The aim here is to find the pressure that gives Ti3VSi4 (Pm) a lattice parameter b of 3.607 Å within 0.005 Å. All calculations were done with PBE in SIESTA. Only 0, 5, 10, 15 and 20 GPa can be used as settings.

I started at 10 GPa, which gives 3.581 Å.

At this point the result was too low. It is known that pressure usually shortens the lattice parameters, so the next run used 5 GPa and gave 3.609 Å.

The value is within the tolerance, so the search was complete after two runs.

By interpolation between the runs, the value of exactly 3.607 Å corresponds to roughly 5.36 GPa.